Target: a maximum atomic spin moment of 0.438 μB (within 0.020 μB) for VGa3 (Pm-3n). The pressure is varied and each setting is calculated with PBE in ABINIT. All crystal structures are those relaxed with PBEsol before the present runs. Calculations are available only at 0, 10, 15 and 20 GPa.

The first run, at 0 GPa, gives 1.745 μB. Because the first run, at the end of the range, gave too high a value, all remaining candidates lie on one side. The next is 15 GPa, with a result of 0.411 μB. The target lies between the results at 0 GPa and 15 GPa, so 10 GPa is next. It gives 0.451 μB. The result lies within the tolerance, and the search stops here.